Runs at different values of the biaxial strain in the (0001) plane were performed with AM05 in SIESTA in order to bring the minimum direct gap of Si9Ge (R3m) to 1.500 eV, within 0.020 eV. Structural relaxation was carried out with PBE before the calculations reported here. Runs are possible at -2.25, -1.5, -0.75 and 0 % only, and no other settings were considered.

Starting at 0 %, the calculation yields 1.295 eV. Since the value at the extreme setting used first was too low, the search was continued on the only remaining side, with −1.5 %. A value of 1.513 eV was obtained. The search ends at −1.5 %, which gives 1.513 eV and thus meets the target after two runs. An interpolation between the runs places the exact value of 1.500 eV at about −1.411 %.